This section seeks, among 13 crystals of space group P-1, one whose density is 15.7 g/cm³ within 0.1 g/cm³. Each candidate is calculated in turn with PBEsol in VASP. The mean atomic mass is already known for every candidate and is listed below.

| candidate | mean atomic mass (u) |
|---|---|
| Sn3Se2S2 | 82.60 |
| NbAlO4 | 30.65 |
| Sr3Cu2PbO6 | 57.76 |
| Al2SiO5 | 20.26 |
| ZrHfGe2O8 | 45.25 |
| BaCdAs2O7 | 46.51 |
| CuIr | 127.88 |
| NaLi3PbO4 | 35.00 |
| Hf3SnO8 | 65.18 |
| In8SiGeO16 | 49.05 |
| Hf2SiGeO8 | 48.81 |
| RhSb2Se8 | 88.93 |
| Sr4HfNb3O12 | 49.98 |

For crystals of space group P-1, earlier results indicate that a higher mean atomic mass usually comes with a higher density. The search uses this as a guide.

For Sr3Cu2PbO6, the first candidate, the density comes out as 6.7 g/cm³. The result is too low, so the next candidate should have a higher mean atomic mass: RhSb2Se8, at 88.93 u, which gives 6.3 g/cm³. Against the rule of thumb, RhSb2Se8 lands further from the target, which shows that mean atomic mass alone does not decide the outcome. The search goes on. Next comes CuIr, chosen for its higher mean atomic mass of 127.88 u because the last result was too low, and it yields 15.7 g/cm³. Since the result is close enough to the target of 15.7 g/cm³, this is the crystal sought, found after three runs.